Volume per atom of VAl3 (I4/mmm) as a function of pressure

For VAl3 (I4/mmm), the pressure is varied until the volume per atom reaches 13.715 Å³, within 0.050 Å³. Each value comes from LDA in SIESTA 5.4.2. Runs are only possible at the settings 0, 3, 6 and 12 GPa.

The first run, at 0 GPa, gives 14.032 Å³. The current result is too high, and pressure lowers the volume per atom. The search therefore moves to 3 GPa and obtains 13.737 Å³. With this result inside the tolerance, the search is complete.